Goal: the share of S replaced by Se at which ZnS (zinc blende) has a mean nearest-neighbour distance of 2.4233 Å, within 0.0060 Å. Calculations with PET-OMat-S in UPET. The settings are limited to 0, 25, 50, 75 and 100 %.

At 50 % the result is 2.4018 Å.
Too low, and the direction is not yet known, so a second run at 25 %: 2.3805 Å.
By a linear estimate the target lies at about 75 %. Next run at 75 %, the nearest setting: 2.4218 Å.
75 % meets the target: 2.4218 Å, against 2.4233 Å, after three runs.